Task: among 11 crystals of space group P4_2/mnm, find one with a density of 4.201 g/cm³, within 0.400 g/cm³. I compute one candidate at a time, using MACE-MPA-0 in MACE.

Each candidate with its known mean atomic mass:

| candidate | mean atomic mass (u) |
|---|---|
| AlW2 | 131.6 |
| ZnO | 40.7 |
| SiO2 | 20.0 |
| Ta | 180.9 |
| Ta2CuO6 | 57.9 |
| MgBi2O6 | 59.8 |
| Ta2CoO6 | 57.4 |
| Ta2FeO6 | 57.1 |
| ZrO2 | 41.1 |
| Na3PtO2 | 49.3 |
| Ni2TeO6 | 37.9 |

Earlier results for crystals of space group P4_2/mnm show that those with a higher mean atomic mass mostly have a higher density. I use this to choose candidates.

I start with ZnO. Its density comes out at 5.182 g/cm³. The result is above the target, so the next pick has a lower mean atomic mass. That is SiO2, with 20.0 u, and it gives 4.095 g/cm³. This crystal fits, which ends the search.